The task is to find, among 14 crystals that contain arsenic, a crystal whose band gap is 3.21 eV within 0.07 eV. Each candidate is computed in turn with r2SCAN in GPAW. Before these calculations, all structures were relaxed with a different method, PBEsol.

For every candidate, the mean atomic mass is known in advance:

\begin{tabular}{lr}
\hline
candidate & mean atomic mass (u) \\
\hline
In7As3P4 (Cm) & 82.31 \\
Ga2InAs3 (P3m1) & 79.84 \\
AlGa2AsP2 (Imm2) & 50.55 \\
Al2Ga2AsP3 (Pm) & 45.16 \\
Al2GaAs3 (I-4m2) & 58.08 \\
K4Na4AsPCl2 (Pm) & 35.43 \\
K2AuAs (Cmcm) & 87.52 \\
Al2GaAs2P (Cm) & 50.75 \\
GaIn2SbAsP (Pm) & 87.84 \\
Mg4AsCl5 (P-62m) & 34.94 \\
Ga2AsN (P-4m2) & 57.09 \\
GaAuAsP (P3m1) & 93.15 \\
CaNi2As2 (I4/mmm) & 61.46 \\
Sc2ZrAs2SeS (Pmmm) & 63.14 \\
\hline
\end{tabular}

Since earlier results for crystals that contain arsenic show that a higher mean atomic mass mostly comes with a smaller band gap, the mean atomic mass serves as a guide.

A first calculation on CaNi2As2 returns 0.00 eV. As the value falls short of the target, the next candidate should have a lower mean atomic mass. This is Mg4AsCl5, at 34.94 u, which gives 3.19 eV. Since this crystal meets the target, the search is complete after two runs.